Target: a density of 3.38 g/cm³ for GaBN2 (P-6m2), within 0.02 g/cm³. Parameter: pressure. Method: HSE06+D3 in VASP. Only the settings 0, 1, 2, 3 and 4 GPa can be run.

The search starts at 4 GPa, with a result of 3.86 g/cm³. The last value is too high. Because pressure raises the density, the search moves to 3 GPa. The result there is 3.77 g/cm³. Direction correct, step insufficient. The next run at 2 GPa gives 3.67 g/cm³. The linear estimate is -0.9 GPa. The next run is therefore at 0 GPa, and it gives 3.38 g/cm³. This meets the target: at 0 GPa the value is 3.38 g/cm³, after four runs in total.